Using optB88-vdW in SIESTA 5.4.2, we calculate the density of 11 crystals that contain oxygen one at a time until one comes to 5.591 g/cm³, within 0.100 g/cm³. The mean atomic mass needs no new calculation. The values for all candidates are these:

| candidate | structure | mean atomic mass (u) |
|---|---|---|
| BeAg4O6 | R-3m | 48.77 |
| HfTiPb2O6 | Pmm2 | 73.68 |
| NbO2 | P6_3/mmc | 41.63 |
| BaTaO3 | cubic perovskite | 73.26 |
| ZnGeO3 | R-3 | 37.20 |
| HfO2 | P2_1/c | 70.16 |
| Cu2HgSiO4 | Pmn2_1 | 52.47 |
| W2MoO9 | P-3m1 | 50.64 |
| InCu3O2 | Pmma | 56.24 |
| Y2TiPbO6 | R32 | 52.89 |
| GeO2 | P4_2/mnm | 34.88 |

Within crystals that contain oxygen, earlier results show the mean atomic masses and densities mostly rising together, with a higher mean atomic mass usually meaning a higher density. This is what guides our choice. Starting with W2MoO9, we get 5.983 g/cm³. That is too high, so next comes a crystal with a lower mean atomic mass: BeAg4O6, whose mean atomic mass is 48.77 u. It gives 5.530 g/cm³. This is the crystal we were looking for, and the search ends here.